### Finding the right number of layers for the minimum direct gap of Ga2TeSe (P6_3mc)

The question was at which number of layers the minimum direct gap of Ga2TeSe (P6_3mc) reaches 1.3 eV, to within 0.1 eV. I've tried to answer it with PBE+D3(BJ) calculations in the unnamed code. We can run at 1, 2, 3 and 4 layers, but not at anything in between or beyond those.

To begin with I did a run at 3 layers and got 0.7 eV.
That is below the target. To see which way the value moves, a second run was needed, and at 4 layers it gave 0.4 eV.
The result got worse rather than better, so I tried the opposite direction with a run at 2 layers, which gave 0.9 eV.
Still short of the target, though heading the right way, so I pushed on to 1 layer and got 1.3 eV.
That falls within the tolerance, so no further runs were needed.